The question here is at which biaxial strain in the (111) plane the volume per atom of ZrCu (CsCl type) comes to 16.50 Å³, to within 0.03 Å³. Calculations with EAM in LAMMPS are used to find it. Only the following settings can be computed: -1, 0, +1 and +2 %.

A first run at 0 % gives a value of 16.73 Å³. The result is too high. Physics helps with the next choice here: stretching a crystal usually gives it more volume. Following this, we move to -1 %, which gives 16.50 Å³. That lies close enough to the target of 16.50 Å³, and the search is complete after two runs.